# A crystal with the wanted elastic constant C13 among crystals that contain copper

This entry follows a search through 14 crystals that contain copper for an elastic constant C13 of 76.21 GPa, within 5.00 GPa. Each candidate is calculated in turn with MACE-MPA-0, using MACE 0.3.16. The table below lists the volume per atom of each candidate, as found in earlier calculations.

| candidate | structure | volume per atom (Å³) |
|---|---|---|
| Al6Cu2Ru | I4/mmm | 16.5 |
| Nb2CuRu | P4/mmm | 15.7 |
| CoCu3 | R-3m | 11.7 |
| CuAg2Sn | I-4m2 | 17.8 |
| Cu2Ag2Au3Sn2 | P3m1 | 18.0 |
| Y2CuAgO4 | P-6m2 | 16.6 |
| Zr3Al3NiCu2 | P-62m | 16.4 |
| Ni3Cu4 | I4/mmm | 11.5 |
| AlCoCu | P3m1 | 12.2 |
| Ti6CoCu | P-6m2 | 15.2 |
| Al4CuRu | I422 | 15.4 |
| Al3CuP2Se2 | P-4m2 | 21.5 |
| Al3CuPtIr | P4mm | 13.7 |
| NiCuIr2 | I4/mmm | 13.0 |

Earlier results for crystals that contain copper show that those with a larger volume per atom mostly have a lower elastic constant C13. This helps decide which candidate to try next.

First up is Cu2Ag2Au3Sn2. Its elastic constant C13 comes out at 68.76 GPa. That is too low, so next comes a crystal with a smaller volume per atom: Y2CuAgO4, at 16.6 Å³. It gives 72.85 GPa. The search ends with Y2CuAgO4, at 72.85 GPa, which meets the target of 76.21 GPa.